The aim is to find, among 8 crystals that contain titanium, one whose maximum atomic spin moment equals 2.70 μB within 0.07 μB. Candidates are calculated one at a time with LAK, using VASP. The following table lists the volume per atom of the candidates, taken from earlier calculations.

```json
[
  {"candidate": "TiCrSiC3", "structure": "P3m1", "volume per atom (Å³)": 11.91},
  {"candidate": "TiCuMo", "structure": "half-Heusler", "volume per atom (Å³)": 18.95},
  {"candidate": "HfTi4CrN6", "structure": "P3m1", "volume per atom (Å³)": 10.06},
  {"candidate": "TiMnO3", "structure": "R-3", "volume per atom (Å³)": 11.08},
  {"candidate": "TiClF3", "structure": "cubic perovskite", "volume per atom (Å³)": 12.61},
  {"candidate": "TiCrCN", "structure": "Cm", "volume per atom (Å³)": 9.71},
  {"candidate": "TiCrCN", "structure": "P4/mmm", "volume per atom (Å³)": 9.83},
  {"candidate": "TiInF4", "structure": "P-43m", "volume per atom (Å³)": 22.07}
]
```

For crystals that contain titanium, earlier results indicate that the maximum atomic spin moment is mostly smaller where the volume per atom is larger. This trend guides the search.

For TiCrSiC3, the first candidate, the maximum atomic spin moment comes out as 2.30 μB. Since the result falls short of the target, the next candidate has a smaller volume per atom. This is HfTi4CrN6 (10.06 Å³), which gives 2.67 μB. With a result matching 2.70 μB, this crystal is the one sought, identified after two runs.